The pressure is sought at which CdGeAsN (P3m1) has a volume per atom of 19.55 Å³, with a tolerance of 0.04 Å³. Calculations with PBE in GPAW 26.7.0 decide the question. Calculations are available only at the following settings: 0, 1, 2 and 3 GPa.

At 0 GPa the calculation yields 20.09 Å³.

The current result is too high, and pressure lowers the volume per atom. The search therefore moves to 2 GPa. Result: 19.55 Å³. The result lies within the tolerance, so the search ends here.